### The pressure at which BeS (zinc blende) reaches the wanted volume per atom

The volume per atom of BeS (zinc blende) should come to 12.78 Å³, within 0.07 Å³. I searched for the pressure that does this, using PET-OMAD-S in UPET 0.3.1. The calculations can only be done at 0, 3, 6, 9 and 12 GPa, so those are the values to pick from.

The starting point was 0 GPa, which gave 14.17 Å³. We are too high at this point. It is known that pressure lowers the volume per atom. That points to 6 GPa, which gives 13.37 Å³. The last step moved toward the target without reaching it. A run further along, at 9 GPa, gave 13.05 Å³. A straight line through the last two runs reaches the target at about 11.5 GPa. The nearest available setting is 12 GPa. It gave 12.75 Å³. This lies within the tolerance of the target. The search took four runs.